The target is an elastic constant C33 of 368 GPa, within 10 GPa. There are 13 crystals of space group P6_3/mmc to choose from. Candidates are calculated one by one, using PET-OMat-S in UPET.

The table below shows the volume per atom for each candidate. These values come from earlier calculations.

\begin{tabular}{lr}
\hline
candidate & volume per atom (Å³) \\
\hline
ScTl3C3 & 17.432 \\
ScInS2 & 22.799 \\
FeRu3 & 12.926 \\
Ni2Mo & 12.165 \\
ScGa3C3 & 12.301 \\
CeAl3NiPd & 17.267 \\
Nb2AlC & 14.819 \\
LiErTa & 20.381 \\
ScIn3C3 & 15.760 \\
Ba3NaP & 55.125 \\
Nb2MnCo3 & 12.862 \\
MgAgN & 14.624 \\
Nb4GeC3 & 12.989 \\
\hline
\end{tabular}

Among crystals of space group P6_3/mmc, a larger volume per atom mostly goes with a lower elastic constant C33. Earlier results show this. We use it to pick the next candidate. The first calculation is for ScTl3C3. It gives an elastic constant C33 of 99 GPa. Too low. The next candidate needs a smaller volume per atom. That is Ni2Mo, at 12.165 Å³. Its result is 372 GPa. That is close enough to 368 GPa. So this crystal is the answer. It took two runs.